**On the dependence of the volume per atom of SnPb2SeS2 (Imm2) on strain along [100] under uniaxial stress**

The question taken up next concerns SnPb2SeS2 (Imm2): which strain along [100] under uniaxial stress gives it a volume per atom of 24.776 Å³, to within 0.020 Å³? It is settled by calculations with LDA in CP2K 2026.2. Calculations are available at -2, -1, 0, +1 and +2 % and at no other settings.

A first calculation is made at 0 % and returns 24.875 Å³. So far the result is too high. It is known that stretching a crystal usually gives it more volume, and this points the search toward -2 %. The value there is 24.685 Å³.

According to a straight line through the two most recent results, the target lies at about -1.0 %. Since the nearest setting available is -1 %, the next run is made there and gives 24.780 Å³. That is close enough to the target of 24.776 Å³, so no further run is needed.